**Pressure and the phonon-limited resistivity at 300 K of TaC (rock salt)**

Calculations with PBEsol in the unnamed code are used to locate the pressure at which the phonon-limited resistivity at 300 K of TaC (rock salt) equals 13.96 μΩ cm to within 0.10 μΩ cm. Runs are available only at 0, 5, 10 and 15 GPa.

The search starts at 0 GPa, where the value is 15.03 μΩ cm. The starting run, at the edge of the range, returned a value above the target. This leaves settings on a single side. The run with 10 GPa follows and yields 12.96 μΩ cm. The last two results, joined by a straight line, point to about 5.2 GPa. We run the nearest available setting, 5 GPa, and obtain 13.90 μΩ cm. This is within the tolerance, and the search ends.